## Determination of the biaxial strain in the (001) plane that sets the band gap of CsTlF3 (Fm-3m)

For CsTlF3 (Fm-3m), the biaxial strain in the (001) plane is varied until the band gap equals 1.714 eV within 0.010 eV. Each run uses RPBE in GPAW 26.7.0. Before these calculations, all structures had been relaxed with LDA. Runs are possible only at the following settings: -2, -1, 0, +1 and +2 %.

At 0 %, the first calculation yields 1.821 eV. Too high. A second run at −2 % is needed to see which way the value moves. It gives 1.614 eV. A straight line through the two latest results gives about −1.0 %. The nearest setting that can be used is −1 %. It gives 1.720 eV. The result matches 1.714 eV within the tolerance. The search ends here.